## Identification of a crystal with a specified band gap among crystals of space group Cm that contain nitrogen

The following question is considered: which of 10 crystals of space group Cm that contain nitrogen has a band gap of 0.862 eV, within 0.080 eV? The band gap is obtained with PBE+D2 in Quantum ESPRESSO, one candidate after another. The geometries had been obtained in advance by relaxation with PBE. The candidates are listed below together with their mean atomic mass, which is already known.

| candidate | mean atomic mass (u) |
|---|---|
| AlIn2BN4 | 40 |
| YSc3Al2N6 | 30 |
| SiGeN2O | 29 |
| AlGa5In2As6N2 | 68 |
| YAl2Ga4InN8 | 41 |
| YAl2In3N6 | 48 |
| YAl2Ga3N6 | 36 |
| ScAlIn2N4 | 45 |
| AlGaIn2N4 | 48 |
| Al5GaIn2As6N2 | 57 |

Earlier results for crystals of space group Cm that contain nitrogen show that those with a higher mean atomic mass mostly have a smaller band gap. This is used to guide the choice of candidates.

For the first candidate, Al5GaIn2As6N2, the calculation gives 0.000 eV.

The value is too low. The next candidate is therefore YAl2In3N6, whose mean atomic mass is lower, at 48 u, and for which 0.863 eV is obtained.

With 0.863 eV, YAl2In3N6 meets the target of 0.862 eV, after two runs.